Here the minimum direct gap of SnSe2 (CdI2 type) should come out at 0.71 eV, within 0.01 eV. The unknown is the number of layers. We search for it with LDA runs in VASP. The geometries come from an earlier relaxation with PBE+D3(BJ). We can only run the calculations at 1, 2, 3 and 5 layers.

We start at 1 layer. The result is 1.00 eV.

Starting at an extreme setting gave a value that was too high. Only one direction is now open. The next run uses 2 layers and returns 0.81 eV.

Right direction, too small a step. The next run is at 3 layers, further on, and gives 0.80 eV.

The value moved towards the target but did not reach it. So we carry on to 5 layers. It gives 0.71 eV.

The result falls within the tolerance. No further runs are needed.